**Selecting crystals of two elements by shear modulus**

This entry seeks, among 11 crystals of two elements, one with a shear modulus of 81.3 GPa, within 4.0 GPa. The shear modulus is calculated for one candidate at a time with MACE-MPA-0 in MACE.

Each candidate's mean nearest-neighbour distance, taken from earlier calculations, is shown in the following table.

| candidate | structure | mean nearest-neighbour distance (Å) |
|---|---|---|
| Ti5Ru3 | P4/mmm | 2.6462 |
| PtAs2 | C2/c | 2.4522 |
| Al5Cu | C2/m | 2.7739 |
| CsZn2 | cubic Laves | 3.3889 |
| TiAg | CsCl type | 2.8477 |
| TaAs | I4_1md | 2.6135 |
| CoNi3 | C2/m | 2.4841 |
| NbW3 | P4/mmm | 2.7785 |
| ZrZn2 | cubic Laves | 2.7564 |
| Hf4O | Pm-3m | 2.4247 |
| TaAg | Cmmm | 2.7534 |

In earlier results for crystals of two elements, crystals whose mean nearest-neighbour distance is larger mostly had a lower shear modulus. The search follows this rule within the family.

A first calculation, for ZrZn2, yields 50.9 GPa. The value is below the target. A candidate with a smaller mean nearest-neighbour distance, TaAs at 2.6135 Å, gives 130.3 GPa. The last two points, taken on a straight line, suggest a mean nearest-neighbour distance of about 2.7017 Å. The best remaining match is TaAg, with 2.7534 Å, and its result is 30.3 GPa. On a straight line through the previous two results, the target falls at a mean nearest-neighbour distance of about 2.6821 Å. Next is Ti5Ru3 (2.6462 Å), giving 83.2 GPa. The search ends here, since this crystal meets the target of 81.3 GPa.